Task: among 11 aluminium-doped crystals, find one whose substitution energy is 1.38 eV, within 0.10 eV. Candidates are computed one after another. We use HSE06 in the unnamed plane-wave code.

The changes in volume per atom below are taken from earlier calculations, one per candidate.

```
candidate  crystal structure                      defect  change in volume (%)
Nb3In                  Pm-3n  Al-doped, cell of 32 atoms                -0.750
Si4GeC2                  R3m  Al-doped, cell of 42 atoms                -0.122
Ba2IrO4               I4/mmm  Al-doped, cell of 35 atoms                -0.650
Zr5Si3              P6_3/mcm  Al-doped, cell of 48 atoms                 0.526
Mg2Pd3Si                R-3m  Al-doped, cell of 24 atoms                 0.826
Hf3Si2                P4/mbm  Al-doped, cell of 30 atoms                 0.564
Nb2GaC              P6_3/mmc  Al-doped, cell of 32 atoms                 0.005
Sb                      R-3m  Al-doped, cell of 32 atoms                -0.981
ZrB2                  P6/mmm  Al-doped, cell of 24 atoms                 4.638
W                        bcc  Al-doped, cell of 32 atoms                -0.290
Rh                       fcc  Al-doped, cell of 27 atoms                 0.071
```

Earlier results for aluminium-doped crystals show a pattern. Those with a larger change in volume per atom mostly have a higher substitution energy. This guides the choice.

First candidate: Al-doped W, with a substitution energy of 0.03 eV. The value is too low. We choose Al-doped Hf3Si2, whose change in volume per atom is larger, at 0.564 %. It returns 1.31 eV. This matches the target of 1.38 eV. The crystal sought is found after two runs.